Worked example: searching crystals of space group Pm for a given effective hole mass

Problem: which of 14 crystals of space group Pm has an effective hole mass of 0.55 mₑ, within 0.07 mₑ? The effective hole mass is calculated for one candidate at a time with PBEsol in VASP.

From earlier calculations we already have the band gap for every candidate:

```
candidate	band gap (eV)
Al4GaIn3As2P6	0.85
Zr2HfPb3O9	2.58
Mg2Zn2Te3S	0.52
TaNbBi2O8	2.07
ZrGeSn2O8	1.40
AlGaIn2Se4	0.72
K2S3N2O3	1.11
La3Y3Ta2O14	3.49
Zn3CdTe2Se2	0.56
Ga4As2BrCl	0.71
Al5Ga2InSb2As6	0.55
Mg2ZnCdSO3	0.69
BiSbP2O8	3.62
ZrSi2GeO8	1.53
```

To guide the choice, we use a trend from earlier results for crystals of space group Pm: those with a larger band gap mostly have a larger effective hole mass. To start, we take Ga4As2BrCl, which gives 0.64 mₑ. Too high, then. Next is Zn3CdTe2Se2, whose band gap of 0.56 eV is smaller, and it yields 0.17 mₑ. To bring the value up, the next candidate has a larger band gap: Mg2ZnCdSO3 (0.69 eV). It returns 0.52 mₑ. Here we have found the crystal in question, and no further run is needed.